**A target longitudinal speed of sound sought within crystals of space group C2/m that contain silicon**

This entry records the search for a crystal, among 13 crystals of space group C2/m that contain silicon, with a longitudinal speed of sound of 6.64 km/s, within 0.09 km/s. The longitudinal speed of sound is calculated with MACE-MPA-0 in MACE 0.3.16, one candidate at a time. The mean atomic mass of each candidate is already known and is listed below.

```
candidate   mean atomic mass (u)
VMnSi4                        36
Y2Si2O7                       31
HfSiSn2O8                     48
Co2NiPtSi8                    50
Al2Ga2SiO8                    27
W3Si4Ge2                      90
ZrTaCo4Si4                    62
V2CoNiSi8                     37
PdPt3Si8                      76
TiSiSn2O8                     37
Co2NiIrSi8                    49
ZrSiSn2O8                     40
Mg4HfSiO8                     31
```

Previous results for crystals of space group C2/m that contain silicon suggest that the longitudinal speed of sound is mostly lower when the mean atomic mass is higher, and the candidates are chosen accordingly.

TiSiSn2O8 is taken as the starting candidate, and its longitudinal speed of sound is found to be 7.87 km/s. Too high, so ZrTaCo4Si4 is tried next, with a higher mean atomic mass of 62 u. Its result is 6.72 km/s. This is close enough to the target of 6.64 km/s, and the search concludes with this crystal after two runs.